Here it is shown how one of 9 crystals of space group C2/m can be found with a minimum direct gap within 0.100 eV of 0.433 eV. Each calculation is made with PBE in Quantum ESPRESSO and covers a single candidate. The mean nearest-neighbour distance of each candidate is known from earlier calculations and is listed in the following table.

\begin{tabular}{lr}
\hline
candidate & mean nearest-neighbour distance (Å) \\
\hline
NaAg4Br5 & 2.91 \\
Sr4ScNbO8 & 2.15 \\
Zn2P2O7 & 1.63 \\
MgTiCu2O4 & 1.89 \\
Na2LaYO4 & 2.37 \\
Pb6Te5Se & 3.22 \\
TlBiTeSe & 3.12 \\
Li2CO3 & 1.55 \\
YAl3O6 & 1.85 \\
\hline
\end{tabular}

In earlier results for crystals of space group C2/m, crystals with a larger mean nearest-neighbour distance mostly showed a smaller minimum direct gap. Candidates are therefore picked with this trend in mind.

The calculation is first made for Li2CO3, giving 4.750 eV. A larger mean nearest-neighbour distance should bring the value down, so TlBiTeSe is chosen, with 3.12 Å. Its result is 0.386 eV. This crystal is therefore the one that was looked for, and the search is complete.